In this example we search 13 point defects in crystals that contain selenium for one with a change in volume per atom of 1.10 %, within 0.10 %. Each candidate's change in volume per atom is calculated in turn with PBE+D3(BJ) in VASP. From earlier calculations we already know the distance to the site's neighbours of each candidate:

```
candidate	crystal structure	defect	mean distance to neighbours (Å)
HfSe2	CdI2 type	P-doped, cell of 27 atoms	2.525
WSeS	P-6m2	V-doped, cell of 24 atoms	2.369
TaInSe2S2	Pm	Cd-doped, cell of 24 atoms	2.691
PtTeSe	P3m1	Sb-doped, cell of 27 atoms	2.664
Mo2Se3S	P3m1	25% Nb	2.569
VSbSe4	P-6m2	25% Cl	2.877
TiSn2Se6	P-3m1	25% In	2.731
SnSeS	P2_1/m	25% Al	2.526
ZrHf2TeSe5	P3m1	Bi-doped, cell of 36 atoms	3.072
WMo3Se5S3	P3m1	20% As	2.575
Mo2TeSe3	P3m1	16.7% Cl	2.573
Re2SeS3	Pm	P-doped, cell of 24 atoms	2.483
Sn4Se7S	P3m1	Te-doped, cell of 36 atoms	2.901
```

Among point defects in crystals that contain selenium, a larger distance to the site's neighbours has mostly gone with a larger change in volume per atom in earlier results, and this helps us decide what to try next.

We start with WMo3Se5S3 with 20% As, whose change in volume per atom comes out as −1.52 %. We are below the target, so we go to VSbSe4 with 25% Cl, whose distance to the site's neighbours is larger at 2.877 Å. This gives 1.11 %. That falls within the tolerance, so the search among the crystals is complete.